# Screening crystals of space group Cmcm for a target maximum atomic spin moment

The workflow calculates the maximum atomic spin moment of 13 crystals of space group Cmcm, one at a time. It stops when a result lies within 0.3 μB of 4.7 μB. The calculations use PBE+U in VASP 6.6.1.

The following table lists the volume per atom of each candidate. These values come from earlier calculations.

| candidate | volume per atom (Å³) |
|---|---|
| Eu2Ag2Ge3 | 23.22 |
| AlNi2AsO6 | 13.04 |
| ZrCr2O5 | 12.47 |
| NaVCdO4 | 14.11 |
| ZrFeAgF7 | 14.56 |
| GdCo5As2P | 13.87 |
| VNiO3F2 | 12.31 |
| KInCoO3 | 15.02 |
| VMn2BiO6 | 15.02 |
| Mn2InAsO6 | 15.25 |
| NiSn2O5 | 13.41 |
| BaLi2V2O7 | 10.98 |
| CrCo2O5 | 10.23 |

The choice of candidates is guided by earlier results for crystals of space group Cmcm. In these, the maximum atomic spin moment is mostly larger when the volume per atom is larger. The search begins with Eu2Ag2Ge3, which gives a maximum atomic spin moment of 6.7 μB. The result lies above the target. The search moves to a smaller volume per atom. The next candidate is Mn2InAsO6, with 15.25 Å³. It yields 4.6 μB. This is the crystal the search was looking for. It was found after two runs.